Problem: find the share of P replaced by As at which the maximum zone-centre vibration frequency of B2SbP (P3m1) reaches 728 cm⁻¹ within 3 cm⁻¹. The maximum zone-centre vibration frequency is calculated with PBE in VASP. Calculations are available only at the following settings: 0, 33.3, 66.7 and 100 %.

Starting at 66.7 %, the result is 707 cm⁻¹. The value is below the target. To find which way the setting must move, a second run is made at 100 %, which gives 676 cm⁻¹. Assuming a straight line through the last two results, the target lies near 44 %. The run is made at the closest available setting, 33.3 %, and gives 721 cm⁻¹. The last step fell short of the target. A run further along, at 0 %, yields 734 cm⁻¹. None of the available settings gives a result within the tolerance of the target value. The results for 0 % and 33.3 %, which are neighbours, enclose 728 cm⁻¹. The closer one belongs to 0 % and amounts to 734 cm⁻¹. Linear interpolation places the target at about 15 %.